We want the pressure at which HfTiMo2Si4 (Pmm2) has a lattice parameter b of 7.877 Å, to within 0.001 Å. The runs below use r2SCAN in VASP. Keep in mind that the calculations are available at 0, 1.5, 3, 4.5 and 6 GPa and at no other settings.

Starting at 0 GPa, we obtain 7.891 Å. The current value is too high, and pressure usually shortens the lattice parameters. This points to 1.5 GPa as the next setting. The run gives 7.886 Å. Fitting a straight line to the last two runs gives about 4.2 GPa. The nearest available setting, 4.5 GPa, yields 7.877 Å. That result is close enough to the target, and the search ends.